Calculations with AM05, performed in ABINIT 10.8.3, are used to determine the strain along [010] under uniaxial stress at which BaTiO3 (Amm2) attains a band gap of 2.333 eV, within 0.010 eV. Runs are restricted to the settings 0, +1, +2 and +3 %.

A first calculation at 0 % gives a value of 2.201 eV. The value from the first run was too low, and that run already used an extreme setting. So the search can only go one way. +1 % comes next and gives 2.262 eV. A linear estimate from the last two runs places the target near +2.2 %. The closest available setting is +2 %, which gives 2.327 eV. As this is within the tolerance of the target value, no further runs were made. The search required three runs.

The table below lists each run in the sequence in which it was performed.

<table>
<tr><th>strain (%)</th><th>band gap (eV)</th></tr>
<tr><td>0</td><td>2.201</td></tr>
<tr><td>1</td><td>2.262</td></tr>
<tr><td>2</td><td>2.327</td></tr>
</table>